# A survey of crystals that contain gallium in search of a wanted maximum zone-centre phonon frequency without LO shift

To find a crystal among 13 crystals that contain gallium whose maximum zone-centre phonon frequency without LO shift is 609 cm⁻¹, within 20 cm⁻¹, we run PBEsol calculations in VASP for one candidate at a time. The mean atomic mass of each candidate is already known and is listed below.

| candidate | mean atomic mass (u) |
|---|---|
| K2NaGaAs2 (Ibam) | 53.5 |
| ZnGa2GeN4 (I-42m) | 41.7 |
| Y2GaInO6 (R3) | 45.8 |
| GaSb2P3 (Imm2) | 67.7 |
| Lu2GaInO6 (P-6m2) | 63.0 |
| GaInTe2 (I4/mcm) | 109.9 |
| La2MnGa6 (Fm-3m) | 83.5 |
| GaIn4As4P (I-4m2) | 86.0 |
| Ga4SbAs2P (R3m) | 72.7 |
| Ga2SbAs (P3m1) | 84.0 |
| Al4GaSb3P2 (R3m) | 60.5 |
| Ga2BP3 (P3m1) | 40.5 |
| Al2GaBiAs2 (I-4m2) | 80.4 |

Earlier results help here. Among crystals that contain gallium, those whose mean atomic mass is higher mostly have a maximum zone-centre phonon frequency without LO shift that is lower, and this guides the choice.

We begin with Ga2BP3, which gives 718 cm⁻¹.

The value lies above the target, so the next candidate should have a higher mean atomic mass. We choose K2NaGaAs2 (53.5 u) and obtain 225 cm⁻¹.

From a linear estimate based on the last two candidates, a mean atomic mass of about 43.4 u should meet the target. The nearest remaining crystal is ZnGa2GeN4, with 41.7 u, and its result is 713 cm⁻¹.

The last two results, taken along a straight line, point to a mean atomic mass of about 44.2 u. Among those left, Y2GaInO6 with 45.8 u is nearest, and it gives 605 cm⁻¹.

It matches the target of 609 cm⁻¹, and the search stops with this crystal.